The aim is to find the pressure at which the mean nearest-neighbour distance of Na4IrRuO6 (C2) comes to 2.1087 Å, within 0.0010 Å, using vdW-DF-cx calculations in SIESTA 5.4.2. Calculations can be carried out only at the following settings: 0, 2, 4 and 6 GPa.

A first run at 6 GPa yields 2.0936 Å.

At this stage the value is too low. Given that pressure usually brings the atoms closer together, 4 GPa is the setting to try next, and it gives 2.1010 Å.

A straight line through the last two runs reaches the target at about 1.9 GPa. The nearest available setting is 2 GPa, which gives 2.1088 Å.

That result lies within the tolerance, so the search stops here after three runs.